A screen of crystals of three elements by Debye temperature

Here the question is which of 16 crystals of three elements gives a Debye temperature of 115.4 K. A deviation of 10.0 K is allowed. The Debye temperature is calculated candidate by candidate, using PBEsol in VASP 6.6.1. For each candidate, the mean nearest-neighbour distance has already been calculated. The values are collected below.

```
candidate	structure	mean nearest-neighbour distance (Å)
Zn2TeS	P-4m2	2.428
BaAlGe	I4_1md	2.833
Ta2SiGe	Pmm2	2.672
Cr6CdGe	Pm-3	2.223
Ni3IrSi8	Pm-3m	2.350
NaTiS2	R-3m	2.539
ZnMoN2	P6_3/mmc	2.122
FeOs2Sn	Heusler	2.679
ScAl3Ir4	Im-3m	2.632
ZrSiO4	Cmmm	1.853
SrHBr	P4/nmm	2.714
CaZnO2	I4_1/amd	2.075
Ca2MgS3	P-3m1	2.720
CsKSe	half-Heusler	3.473
TaNbIr6	Fm-3m	2.746
Al2SbP	R-3m	2.613
```

For crystals of three elements, earlier results link two properties. When the mean nearest-neighbour distance is larger, the Debye temperature is mostly lower. The search follows this trend.

1. Start with Ta2SiGe. The calculation gives 285.9 K.
2. That is too high. So the next crystal should have a larger mean nearest-neighbour distance. The choice is BaAlGe, with a mean nearest-neighbour distance of 2.833 Å. It gives 285.2 K.
3. This lies above the target. A larger mean nearest-neighbour distance should help. CsKSe is taken next, with a mean nearest-neighbour distance of 3.473 Å. The result is 122.1 K.

This is the crystal we were looking for.